Question: which of 12 crystals that contain strontium reaches a formation energy of -0.46 eV/atom, within 0.10 eV/atom? Candidates are taken one by one and calculated with MACE-MPA-0 in MACE 0.3.16.

Here are the volumes per atom of all candidates, taken from earlier calculations.

| candidate | structure | volume per atom (Å³) |
|---|---|---|
| Sr2TiPbO6 | P4/mmm | 14.00 |
| NaSr2ClO6 | Fm-3m | 12.16 |
| Cs5Sr2As3 | I4/mmm | 42.27 |
| SrZrO2 | R3m | 18.12 |
| Sr2TiSnO6 | Fm-3m | 13.00 |
| Ba2SrTi4PbO12 | I4/mmm | 12.77 |
| SrInSn | P6_3/mmc | 31.29 |
| SrSn2PbO6 | Amm2 | 13.92 |
| Sr3CaPtO6 | R-3c | 14.74 |
| SrCaTe2 | P4/mmm | 35.50 |
| SrZnAl2As | P3m1 | 23.54 |
| Sr3Ca | Cu3Au type | 51.77 |

To choose among the candidates, we use what earlier results show for crystals that contain strontium: a larger volume per atom mostly comes with a higher formation energy.

The search begins with Sr2TiSnO6, whose formation energy is -2.82 eV/atom. That is below the target, so the next candidate has a larger volume per atom: Cs5Sr2As3, at 42.27 Å³. It gives -0.53 eV/atom. This crystal is the one that was looked for, so the search stops here.